Calculations with PBEsol in VASP were used to determine at which biaxial strain in the (100) plane the volume per atom of Ti3NiSi4 (Pm) comes to 13.07 Å³, within 0.05 Å³. Runs are available at -4.5, -3, -1.5 and 0 % and at no other settings, which means the setting in question can only be one of these.

Starting at 0 %, the calculation gives 13.74 Å³.
It is known that stretching a crystal usually gives it more volume. With the current value too high, this pointed the search toward -1.5 %, and the run there gave 13.46 Å³.
A straight line through the last two runs reaches the target at about -3.6 %, so the nearest available setting, -3 %, is taken next and gives 13.20 Å³.
The result moved toward the target without reaching it, so the search goes on to -4.5 %, where the value is 12.97 Å³.
Here the search stops short of success: the target 13.07 Å³ lies between the results for -4.5 % and -3 %, with no setting in between, and neither result is within the tolerance. The closer one is -4.5 %, at 12.97 Å³, and linear interpolation suggests about -3.8 %.